Here's a search for the strain along [110] under uniaxial stress at which MgO (rock salt) has a volume per atom of 9.23 Å³ (tolerance 0.01 Å³). All runs are PBEsol, done in VASP. For reference, the setup only allows runs at -2.25, -1.5, -0.75 and 0 %.

The first run, at 0 %, gives 9.33 Å³. The current value is too high, and stretching a crystal usually gives it more volume. That makes -1.5 % the sensible next step. It gave 9.24 Å³. That's within the tolerance, so the search is done.